# Selecting a crystal from crystals of space group C2/m by its transverse speed of sound

In this protocol the transverse speed of sound of 16 crystals of space group C2/m is calculated one crystal after the other with PET-MAD-S 1.6 in UPET until one of them reaches 1.77 km/s within 0.20 km/s. The following table lists the mean nearest-neighbour distance of each candidate, as known from earlier calculations.

```
candidate	mean nearest-neighbour distance (Å)
Zr2HfN3	2.260
K4AgAuSb2	3.130
Al2CuRh	2.556
Hf3C2N	2.286
Ta3V2C5	2.118
Zr5SiN6	2.137
CaMg2AsN	2.247
Mg5Al2	2.864
Zr4W3N7	2.159
TiTa3C2	2.170
Sc5InN6	2.227
YSc5N6	2.214
Sc5GaN6	2.205
Sc5AlN6	2.170
Zr2TiSnS8	2.505
SnPb3Te4	3.233
```

For crystals of space group C2/m, earlier results indicate that a larger mean nearest-neighbour distance mostly comes with a lower transverse speed of sound, so the next candidate is picked accordingly.

The search starts with Zr2TiSnS8, whose transverse speed of sound is calculated to be 2.76 km/s. Since the result lies above the target, we turn to a crystal with a larger mean nearest-neighbour distance, namely Mg5Al2 at 2.864 Å. It gives 3.54 km/s. The calculation for Mg5Al2 does not follow the rule of thumb and leaves the value further from the target. The mean nearest-neighbour distance is therefore not the sole factor, and the search continues. Because the last result is too high, we move to SnPb3Te4, whose mean nearest-neighbour distance of 3.233 Å is larger. The calculation yields 1.65 km/s. This crystal thus meets the target within the tolerance, which concludes the search after three runs.